## A search among crystals that contain aluminium for a crystal with a given bulk modulus

This protocol describes a search through 11 crystals that contain aluminium for a bulk modulus of 76.8 GPa, within 1.0 GPa. The candidates are calculated one by one with CP2K at the PBE+D3(BJ) level. For each candidate, the volume per atom is known from previous calculations, as listed here.

| candidate | volume per atom (Å³) |
|---|---|
| InAlSb2 (I-42d) | 32.038 |
| Al2BiAs (P3m1) | 27.339 |
| Al4SbP3 (P-43m) | 22.187 |
| Al2GaInP4 (R3m) | 21.575 |
| AlInS3 (P6_3/mmc) | 20.533 |
| AlGaSbAs (Pmm2) | 26.003 |
| AlInB2Sb4 (P-4m2) | 24.648 |
| AlGaSbAs (Pm) | 25.985 |
| AlInSbAs (Pmm2) | 28.777 |
| Al4Sb3As (Amm2) | 27.619 |
| Al2SeS (P-6m2) | 22.735 |

To guide the choice, we rely on a trend seen in earlier results for crystals that contain aluminium: where the volume per atom is larger, the bulk modulus is mostly lower.

The first calculation, for Al2SeS, gives 36.3 GPa.

The result is below the target. We therefore choose a candidate with a smaller volume per atom, namely AlInS3 (20.533 Å³), and obtain 83.8 GPa.

From a linear estimate through the two most recent results, the target should lie at a volume per atom of about 20.858 Å³. The next candidate is Al2GaInP4, with 21.575 Å³, and it gives 80.5 GPa.

A straight line through the last two results puts the target at a volume per atom of about 22.743 Å³. Of the remaining candidates, Al4SbP3 (22.187 Å³) comes nearest. It gives 76.4 GPa.

This crystal is therefore the one we were looking for, and the search ends after four runs.